# Crystals that contain germanium screened for a target band gap

We look for a crystal with a band gap of 3.08 eV, within 0.20 eV, among 12 crystals that contain germanium. Candidates are calculated one at a time with optB86b-vdW, using VASP. All calculations used structures that had been relaxed beforehand with PBE.

The following table gives the mean atomic mass of every candidate. These values are known beforehand.

| candidate | structure | mean atomic mass (u) |
|---|---|---|
| SiGe2Sn | R3m | 73 |
| SiGeO4 | C222_1 | 27 |
| Sc2GeTe3Se | Imm2 | 89 |
| GeSb2S4 | I-4m2 | 63 |
| Hg3Ge3B2C2 | P-6m2 | 87 |
| SiGe2Pb | Cm | 95 |
| GeO2 | P3_221 | 35 |
| SrMoGeO6 | P312 | 39 |
| Si2GeN4 | Imma | 26 |
| Hf5GeN8 | Pm | 77 |
| YScSiGeO7 | P1 | 32 |
| MnCoGe | P6_3/mmc | 62 |

Among crystals that contain germanium, a higher mean atomic mass has mostly gone together with a smaller band gap in earlier results, and the search uses this to choose the next candidate. First, Hf5GeN8 is calculated, giving 1.21 eV. This is too low, so the next candidate has a lower mean atomic mass: GeO2, whose mean atomic mass is 35 u. It gives 3.05 eV. With this result, the search for a crystal near 3.08 eV is complete.